We searched 14 crystals that contain tellurium for a band gap of 2.767 eV within 0.100 eV, running PBEsol in VASP on one candidate at a time.

Each candidate's mean atomic mass, known beforehand, is listed here.

| candidate | structure | mean atomic mass (u) |
|---|---|---|
| Zn4Cd4Te5Se3 | Pm | 99.13 |
| RbHfAgTe3 | P2_1/m | 125.77 |
| Rb2TeBr6 | Fm-3m | 86.44 |
| Ga4In4TeSe6S | Amm2 | 85.73 |
| Ca2WTeO8 | I-4 | 43.30 |
| Cd2Sn2Te3S | Pmmm | 109.64 |
| NaYbTe2 | R-3m | 112.81 |
| SiGeSn2Te8 | Pmmm | 113.24 |
| BiTe | P6_3/mmc | 168.29 |
| Li2HfTeO6 | R3 | 41.60 |
| PdPtTeS | Pmm2 | 115.29 |
| MgHg2Te2S | P3m1 | 118.79 |
| GePb2Te2S | P3m1 | 129.05 |
| Mg3ZnCd2Te6 | P31m | 94.06 |

In earlier results for crystals that contain tellurium, the band gap was mostly smaller when the mean atomic mass was higher. The candidates were chosen with this in mind. The band gap of Cd2Sn2Te3S, the first candidate, was 0.000 eV. The value fell short of the target, so we moved to a lower mean atomic mass and took Li2HfTeO6 (41.60 u), which gave 3.145 eV. The linear estimate pointed to a mean atomic mass of about 49.78 u. Among the remaining candidates, Ca2WTeO8 was nearest with 43.30 u, and it gave 2.765 eV. It met the target of 2.767 eV, so no further crystals were examined.